For CaS (rock salt), we want the pressure that gives a volume per atom of 21.355 Å³ within 0.050 Å³. Calculations with PBEsol in Quantum ESPRESSO 7.5 settle this. Only the settings 0, 1, 2 and 3 GPa are available for runs.

The search begins with a run at 1 GPa, which gives 21.977 Å³. So far the result is too high, and pressure lowers the volume per atom. That points to 2 GPa as the next setting. It gives 21.655 Å³. From the last two runs, a linear estimate places the target at about 2.9 GPa. At 3 GPa, the nearest available setting, we obtain 21.358 Å³. This is within the tolerance, so the search ends here.